A screen of crystals of four elements for a chosen effective hole mass

Among 8 crystals of four elements, the workflow searches for one with an effective hole mass of 0.9 mₑ within 0.1 mₑ. The effective hole mass is obtained from vdW-DF3-opt1 calculations in Quantum ESPRESSO 7.5, one candidate at a time.

Before the search begins, the minimum direct gap of each candidate is taken from earlier calculations and listed in the table that follows.

| candidate | structure | minimum direct gap (eV) |
|---|---|---|
| Ba3HfSn2O9 | P-3m1 | 2.66 |
| AlGaIn2O6 | P-6m2 | 2.07 |
| MgAg2GeSe4 | I-4 | 0.42 |
| SrPtTeO6 | P312 | 2.31 |
| AlB2SbP2 | P3m1 | 0.56 |
| Be2SiSnP4 | I-4 | 1.24 |
| Li2AgPSe4 | I-42m | 1.49 |
| Ba3ZrSn2O9 | P-3m1 | 2.83 |

Earlier results for crystals of four elements show that those with a larger minimum direct gap mostly have a larger effective hole mass. The next candidate is chosen with this in mind.

The first crystal to be calculated is MgAg2GeSe4, and the result is 0.2 mₑ. The result is below the target. The search therefore moves to a crystal with a larger minimum direct gap, Be2SiSnP4 (1.24 eV), which gives 0.3 mₑ. The last result falls short of the target, so AlGaIn2O6 is calculated next, with a larger minimum direct gap of 2.07 eV. It gives 1.8 mₑ. From the last two points, a straight line predicts a minimum direct gap of roughly 1.57 eV. The nearest remaining crystal is Li2AgPSe4, with 1.49 eV. It yields 0.9 mₑ. Li2AgPSe4 meets the target with 0.9 mₑ, after four runs.